Tuning the density of states near the Fermi level of InFePN (Pmm2) through the biaxial strain in the (001) plane

The question is at which biaxial strain in the (001) plane the density of states near the Fermi level of InFePN (Pmm2) reaches 0.494 states/eV per atom, within 0.008 states/eV per atom. It is answered by rev-vdW-DF2 calculations in Quantum ESPRESSO. All structures had been relaxed beforehand, with PBEsol. Runs can be performed at the following settings only: -1.5, 0, +1.5 and +3 %.

The first run is made at +3 %, and 0.628 states/eV per atom is obtained.

Too high a value was returned by the first run, made at an extreme setting. This left settings on a single side, of which 0 % was taken next. It gave 0.489 states/eV per atom. The target of 0.494 states/eV per atom is met at 0 %, with 0.489 states/eV per atom. Two runs were needed.